The question was at which pressure the lattice parameter c of CaZr2PbO6 (Amm2) would be 8.214 Å, with a tolerance of 0.030 Å. It was answered by runs with PBEsol in VASP. Calculations could be carried out only at 0, 4, 8 and 16 GPa.

At 0 GPa, the starting point, the result was 8.311 Å.
It was known that pressure usually shortens the lattice parameters. As the value was too high, 4 GPa was chosen next, and it gave 8.142 Å.
0 GPa and 4 GPa were neighbouring settings, and the target of 8.214 Å lay between their results, but neither result was within the tolerance. The closer one came from 4 GPa, with 8.142 Å. A straight line between the two results reached 8.214 Å at about 2.3 GPa.